## Effect of pressure on the mean nearest-neighbour distance of Hf5CuSn3 (P6_3/mcm)

At what pressure does the mean nearest-neighbour distance of Hf5CuSn3 (P6_3/mcm) come to 2.792 Å, within 0.003 Å? Calculations with SevenNet-l3i5 in SevenNet 0.13.0 answer this. The runs are restricted to 0, 2, 4 and 8 GPa.

The first run, at 0 GPa, gives 2.823 Å.

The value so far is too high. Since pressure usually brings the atoms closer together, the next run uses 4 GPa, which gives 2.793 Å. The target of 2.792 Å is thus met within the tolerance.